**Searching crystals that contain tantalum for a given maximum atomic spin moment**

Among 10 crystals that contain tantalum, we look for one with a maximum atomic spin moment of 2.027 μB, within 0.070 μB, calculating each candidate separately with PBEsol in GPAW 26.7.0. The table lists the density of states near the Fermi level of each candidate, taken from earlier calculations.

\begin{tabular}{lrr}
\hline
candidate & structure & DOS within 0.2 eV of the Fermi level (states/eV per atom) \\
\hline
TaMnGe4 & C2/m & 0.396 \\
Ta2CrC3 & Immm & 0.384 \\
TaMn2Al & Heusler & 0.759 \\
Ca2TaFeO6 & P4/mmm & 0.289 \\
TaFeGe2O6 & P4/mmm & 0.434 \\
TaCrS4 & Cmmm & 0.417 \\
TiTaCo2 & P4/mmm & 1.318 \\
TiTaO4 & P-4m2 & 0.741 \\
TaFe2B4 & Immm & 0.561 \\
TaNbMn4 & F-43m & 1.543 \\
\hline
\end{tabular}

Earlier results for crystals that contain tantalum show that those with a higher density of states near the Fermi level mostly have a smaller maximum atomic spin moment. This guides the choice of candidates.

1. For TaNbMn4, the first candidate, the calculated maximum atomic spin moment is 0.390 μB.
2. The result lies below the target. The next candidate therefore has a lower density of states near the Fermi level: TaFe2B4, at 0.561 states/eV per atom, which gives 0.933 μB.
3. The value falls short of the target, so the next choice is Ca2TaFeO6, whose density of states near the Fermi level is lower at 0.289 states/eV per atom. Its result is 2.410 μB.
4. A linear estimate based on the last two results points to a density of states near the Fermi level of about 0.360 states/eV per atom, and Ta2CrC3, the nearest remaining candidate at 0.384 states/eV per atom, yields 1.939 μB.

The search ends here without a match. From the results so far and the rule that guided the search, the wanted crystal should have a density of states near the Fermi level between 0.289 states/eV per atom and 0.384 states/eV per atom, but none of the untried candidates falls in that range. The closest result came from Ta2CrC3, at 1.939 μB.